Finding the pressure that gives Cs2Pb2I3Cl3 (P-4m2) the wanted minimum direct gap

This search looks for the pressure that gives Cs2Pb2I3Cl3 (P-4m2) a minimum direct gap of 1.3 eV, within 0.1 eV. All runs use r2SCAN+rVV10 in the unnamed plane-wave code. Only a fixed set of settings is available for runs, namely 0, 1.5, 3 and 6 GPa.

Our first run is at 0 GPa, with a result of 1.9 eV.

The first run already used the setting at one end of the range, and the result came out too high. That leaves only the settings on one side, so the next run uses 1.5 GPa, which gives 1.8 eV.

The last step went the right way but not far enough, so we go further, to 3 GPa. It gives 1.6 eV.

The last two runs, joined by a straight line, point to about 5.3 GPa. So we take 6 GPa, the closest available setting, which gives 1.3 eV.

With that, the result is inside the tolerance and no further runs are needed.

For reference, this is the full list of runs, oldest first:

```
pressure (GPa),minimum direct gap (eV)
0,1.9
1.5,1.8
3,1.6
6,1.3
```